### Finding the right biaxial strain in the (10-10) plane for a target density in ZnS (P6_3mc)

For ZnS (P6_3mc), I searched for the biaxial strain in the (10-10) plane that sets its density to 3.90 g/cm³, within 0.01 g/cm³, using PET-OMat-S in UPET. I could only run the calculations at -2, -1, 0, +1 and +2 %, so the answer has to come from those settings.

I began with +1 %, which gives 3.95 g/cm³. So far the value was too high. It is well established that stretching a crystal usually lowers its density, so the next setting to try was +2 %, and it gave 3.90 g/cm³. Since this is within the tolerance, there was no need for another run.